Target: a formation energy of 0.521 eV/atom, within 0.100 eV/atom. Candidates: 14 crystals of space group P4/mmm. Method: LDA in SIESTA, one candidate per run.

From earlier calculations, the mean nearest-neighbour distance is known for each candidate. The values are:

| candidate | mean nearest-neighbour distance (Å) |
|---|---|
| BaSrHf2O6 | 2.204 |
| Sr2ZrTiO6 | 2.117 |
| YSc2GaN4 | 2.117 |
| Zr2CN | 2.294 |
| Li5AlTeN2 | 2.071 |
| Ta3Al5 | 2.759 |
| K2TaBiO6 | 2.167 |
| CuPbS2 | 2.645 |
| Al5Mo3 | 2.665 |
| FeCo2Ni | 2.430 |
| NiAgRu2 | 2.567 |
| TiNbPb2O6 | 2.114 |
| CaMg2AsN | 2.324 |
| Nb3In | 2.830 |

Earlier results for crystals of space group P4/mmm show that those with a larger mean nearest-neighbour distance mostly have a higher formation energy. This guides the choice of candidates. The first candidate is FeCo2Ni. Its formation energy comes out as −0.018 eV/atom. Since the value is below the target, the search moves to a larger mean nearest-neighbour distance. NiAgRu2, at 2.567 Å, yields 0.532 eV/atom. The crystal meets the criterion, so no further candidate is needed. Total: two runs.